A search among point defects in crystals that contain magnesium for a crystal with a given maximum gap near the Fermi level

Among 10 point defects in crystals that contain magnesium, we seek one whose maximum gap near the Fermi level equals 2.25 eV within 0.20 eV, evaluating the candidates one after another with PBE in Quantum ESPRESSO 7.5. The table below gives the distance to the site's neighbours of each candidate, taken from earlier calculations.

| candidate | crystal structure | defect | mean distance to neighbours (Å) |
|---|---|---|---|
| Mg4ZrN4 | P-43m | Cu-doped, cell of 36 atoms | 2.16 |
| SrMg2N2 | P-3m1 | 25% Sb | 2.64 |
| KMgF3 | cubic perovskite | Al-doped, cell of 35 atoms | 1.88 |
| MgZnF4 | Cmmm | Al-doped, −2% biaxial strain in the (001) plane, cell of 24 atoms | 1.86 |
| Mg2BeCd2Te5 | R3m | S-doped, cell of 30 atoms | 2.52 |
| MgTe | I4/mmm | 12.5% Sb, +1.5% biaxial strain in the (001) plane | 3.06 |
| Rb2Mg2BiSb | P4mm | Ag-doped, cell of 24 atoms | 3.02 |
| MgZn4CdO6 | P3m1 | In-doped, cell of 36 atoms | 2.11 |
| MgZn3O4 | P-43m | 16.7% Cu | 2.01 |
| MgGeO3 | C2/c | 25% Li | 2.14 |

For point defects in crystals that contain magnesium, earlier results indicate that the maximum gap near the Fermi level is mostly smaller where the distance to the site's neighbours is larger, and the search made use of this. For the first candidate, S-doped Mg2BeCd2Te5, the calculation gives 1.26 eV. The result is below the target, so Cu-doped Mg4ZrN4, with a smaller distance to the site's neighbours of 2.16 Å, is calculated next and gives 2.22 eV. That places it within the tolerance, and the search concludes after two runs.